**Finding a crystal with a set formation energy among crystals of three elements**

Candidates: 11 crystals of three elements. Target formation energy: -0.245 eV/atom, within 0.060 eV/atom. Method: r2SCAN in VASP 6.6.1, one candidate at a time.

Each candidate has a mean nearest-neighbour distance from earlier calculations. These are listed below.

```
candidate,structure,mean nearest-neighbour distance (Å)
Cu2AuSn3,P6_3/mmc,2.63
NbRhSn,half-Heusler,2.67
KSbO3,R-3,2.12
HfSiO4,P-3m1,1.74
ScAuGe,half-Heusler,2.70
Cu2ClF,P4/mmm,2.24
MgAgSb,half-Heusler,2.82
TaNb6N7,R-3,2.14
LiMgGa2,P2/m,2.77
Zn2CdTe3,C222_1,2.68
Hf3AlC,Cmcm,2.39
```

The choice is guided by earlier results for crystals of three elements. There, a larger mean nearest-neighbour distance usually means a higher formation energy.

The first candidate is HfSiO4. Its formation energy comes out at -3.137 eV/atom.

That is too low. The next candidate has a larger mean nearest-neighbour distance: MgAgSb, at 2.82 Å. It gives -0.270 eV/atom.

This crystal fits the requirement. No further candidates are needed.